Here the search runs over 12 films with (11-20) faces: the aim is an electron affinity of 3.26 eV, within 0.10 eV, and each candidate is calculated on its own with PBEsol in Quantum ESPRESSO 7.5. The band gap of every candidate is known from earlier calculations and is listed here.

| candidate | crystal structure | film | band gap (eV) |
|---|---|---|---|
| Mg2TeS(11-20) | – | 9 Å, S at the surface | 2.694 |
| LaAlO3(11-20) | R-3c | 10.7 Å | 3.751 |
| Mg2Zn2SeS3(11-20) | P3m1 | 5.9 Å | 2.709 |
| Sr2IN(11-20) | R-3m | 4.0 Å | 1.077 |
| ZnBe3Se2S2(11-20) | R3m | 9.0 Å | 1.916 |
| BaPbS2(11-20) | R-3m | 4.3 Å | 2.531 |
| Al2Ga2InP5(11-20) | R3m | 3.9 Å | 1.933 |
| TiSiC2(11-20) | P6_3mc | 8.1 Å | 0.620 |
| AlIn4As5(11-20) | R3m | 8.5 Å | 1.018 |
| BeO(11-20) | wurtzite | 8.1 Å | 6.018 |
| BaCaF4(11-20) | R-3m | 10.3 Å | 5.497 |
| Zn3HgS4(11-20) | P3m1 | 9.6 Å | 1.638 |

Previous results for films with (11-20) faces suggest a useful rule: where the band gap is larger, the electron affinity is mostly smaller. The search makes use of this.

We start with ZnBe3Se2S2(11-20), which gives 3.84 eV.

Since the value is above the target, a crystal with a larger band gap comes next. Mg2Zn2SeS3(11-20), whose band gap is 2.709 eV, yields 3.31 eV.

This is the crystal being sought, so the search ends here.